Problem: which of 13 crystals of four elements has a formation energy of -2.4789 eV/atom, within 0.1000 eV/atom? The formation energy is calculated with PBEsol in GPAW, one candidate at a time. For each candidate, the mean atomic mass is already available:

\begin{tabular}{lrr}
\hline
candidate & structure & mean atomic mass (u) \\
\hline
MgHgTeSe & P3m1 & 107.87 \\
Hf2TiVO8 & Pm & 48.65 \\
Ni6PtIrSi8 & Pm & 60.26 \\
LaYTa2O8 & P2 & 59.81 \\
Al2CdHg3Pd2 & Pm & 122.62 \\
La2CdMoO6 & R-3 & 58.22 \\
AlGaW4C2 & P-6m2 & 107.01 \\
Hf2SiPbO8 & P3m1 & 60.02 \\
Zn4TeSe2S & P3m1 & 72.39 \\
LaYSc2O6 & P4/mmm & 41.37 \\
Cs2Cd2Br5Cl & I4/mmm & 92.56 \\
TiAlCo8W2 & P3m1 & 76.17 \\
AlIn4SbP4 & I-4 & 73.19 \\
\hline
\end{tabular}

The choice is guided by earlier results for crystals of four elements: in these, a higher mean atomic mass mostly comes with a higher formation energy. We start with AlIn4SbP4. The result is -0.2386 eV/atom. To lower the result, LaYSc2O6 is taken next, with a lower mean atomic mass of 41.37 u. It gives -3.2856 eV/atom. Fitting a straight line to the last two results gives a mean atomic mass of roughly 49.79 u. Of those left, Hf2TiVO8 (48.65 u) is nearest, and its value is -2.9775 eV/atom. A line through the last two points meets the target at a mean atomic mass of about 60.43 u. Ni6PtIrSi8, with 60.26 u, lies closest and yields -0.6128 eV/atom. A straight line through the last two results puts the target at a mean atomic mass of about 51.10 u. Of the remaining candidates, La2CdMoO6 comes nearest (58.22 u). It gives -2.4855 eV/atom. The tolerance is met, and the search ends with this crystal.